At what biaxial strain in the (010) plane does the density of In3SbAs2 (Cm) come to 5.654 g/cm³, within 0.008 g/cm³? To answer this, we ran calculations with LDA in CP2K 2026.2 at a sequence of settings. The set of settings we were able to run comprises 0, +0.75, +1.5 and +2.25 % and nothing else.

Our starting point was 0 %, where the calculation gave 5.761 g/cm³. Since stretching a crystal usually lowers its density, and the value found so far was too high, the search shifted to +1.5 %, where the result was 5.649 g/cm³. Since this is within the tolerance, the search was complete. An interpolation between the runs puts the setting for exactly 5.654 g/cm³ at roughly +1.433 %.